Controlling the band gap of CsNaPdI2Br4 (I-4m2) with the pressure

To find the pressure at which CsNaPdI2Br4 (I-4m2) has a band gap of 0.66 eV (within 0.03 eV), I ran r2SCAN calculations in the unnamed plane-wave code. The set of possible settings is fixed: 0, 1.5, 3 and 6 GPa.

The first run, at 3 GPa, gives 0.17 eV. The result lies below the target, so a second point is needed to find the direction. At 6 GPa the value is 0.00 eV. The last step went the wrong way, so the next run is at 0 GPa, on the other side. It gives 0.64 eV. That is within the tolerance, so the search stops here.